The aim was to find the biaxial strain in the (001) plane at which the net spin moment per atom of MnFeCo2 (Imm2) reached 2.11 μB, within 0.01 μB. This was answered with PBEsol calculations in VASP. The set of settings was fixed in advance at -2.4, -1.2, 0, +1.2 and +2.4 %, so runs could be made at these values only.

The first run, at 0 %, gave 2.16 μB. The value was too high. With only one run, the direction was unknown, so a second run followed at +2.4 %, giving 2.22 μB. A linear estimate from the last two runs put the target at about -2.0 %. The run was made at -2.4 %, the nearest available, and gave 2.06 μB. A straight line through the last two runs reached the target at about -0.9 %. The nearest setting available, -1.2 %, gave 2.11 μB. The search closed at -1.2 %, where the value of 2.11 μB met the target of 2.11 μB.